The aim was to find, among 11 crystals of space group I4/mmm, one whose longitudinal speed of sound is 6.796 km/s to within 0.200 km/s. I used PBEsol in the unnamed code and calculated one candidate at a time.

The table below lists the volume per atom of each candidate, taken from earlier calculations.

| candidate | volume per atom (Å³) |
|---|---|
| Ba8As4H2O | 29.716 |
| MnCo5Ni2 | 10.520 |
| YFe2Si2 | 14.476 |
| K4I2BrCl | 33.496 |
| Sn5Te4Se | 30.154 |
| TaV6 | 13.663 |
| Cs3KI2Cl2 | 47.161 |
| Ti3Pd2 | 15.606 |
| TiCo2Si2 | 12.463 |
| Ti3MoC4 | 9.887 |
| MoSi2 | 13.266 |

I relied on a trend seen in earlier results for crystals of space group I4/mmm: where the volume per atom is larger, the longitudinal speed of sound mostly falls. The first candidate is Ba8As4H2O, and its longitudinal speed of sound comes out as 3.550 km/s. Too low, so I looked for a smaller volume per atom and took MoSi2 (13.266 Å³). The result is 8.642 km/s. A straight line through the last two results puts the target at a volume per atom of about 19.230 Å³. Of the remaining candidates, Ti3Pd2 comes nearest, at 15.606 Å³. It gives 5.341 km/s. A straight line through the last two results puts the target at a volume per atom of about 14.575 Å³. Of the remaining candidates, YFe2Si2 comes closest (14.476 Å³), and it gives 6.783 km/s. So this is the crystal that the search was meant to find, reached after four runs.